We search 8 crystals of space group P3m1 that contain sulfur for a band gap of 0.544 eV, with a tolerance of 0.040 eV, calculating one candidate at a time with PBEsol in Quantum ESPRESSO. Structural relaxation was done beforehand, with PBE. The following table gives the known mean atomic mass for each candidate.

| candidate | mean atomic mass (u) |
|---|---|
| Hg4TeSeS2 | 134 |
| Zn3Cd3Se5S | 80 |
| Mg2ZnCd3Se5S | 73 |
| Cd6Se5S | 92 |
| Hg6Se5S | 136 |
| Zn6Se5S | 68 |
| Mg3Cd3Se5S | 70 |
| Zn3CdS4 | 55 |

Previous work on crystals of space group P3m1 that contain sulfur shows that a higher mean atomic mass mostly comes with a smaller band gap, which gives us a sensible order in which to try the candidates.

We start with Mg3Cd3Se5S. Its band gap is calculated to be 0.990 eV. The value lies above the target, and the next choice is therefore Zn3Cd3Se5S, with a higher mean atomic mass of 80 u. Its result is 0.516 eV. This crystal meets the requirement, so no further candidates need to be checked.